Which of 15 crystals of 5 elements has a band gap of 0.50 eV, within 0.10 eV? The band gap is calculated for one candidate at a time, with r2SCAN+rVV10 in VASP 6.6.1. All structures come from an earlier relaxation with PBEsol. We already have the mean atomic mass for all candidates:

| candidate | structure | mean atomic mass (u) |
|---|---|---|
| Ba3SrTaNbS9 | P3m1 | 71 |
| Lu2TaNbSi4O16 | P-4m2 | 41 |
| MnFeCo2Ni2Pd2 | Pmmm | 70 |
| TiSi2GeN4O2 | P1 | 26 |
| Al2GaIn3Sb3As3 | Cm | 88 |
| AlGa2InSb3As | Cm | 90 |
| AlGa2InSb2As2 | Pm | 84 |
| YSc4AlIn2N8 | Pm | 40 |
| Sc2AlGa3PN5 | P3 | 36 |
| Mn2FeCoNi2Pt2 | P4mm | 92 |
| Cs4LiV2AgO8 | Cm | 55 |
| Cs2CdPbBr3Cl3 | R3m | 93 |
| Sc4AlGa2InN8 | Cm | 36 |
| MgScGa3CdO8 | R3m | 37 |
| Al2GaIn3As3N3 | Cm | 61 |

We can use a trend here. Earlier results for crystals of 5 elements show that the band gap is mostly smaller where the mean atomic mass is higher. This points to the next candidate. The first candidate is MgScGa3CdO8. Its band gap comes out at 2.99 eV. That is too high. So a crystal with a higher mean atomic mass comes next: AlGa2InSb2As2, whose mean atomic mass is 84 u. It gives 0.53 eV. That is close enough to 0.50 eV. The search ends after two runs.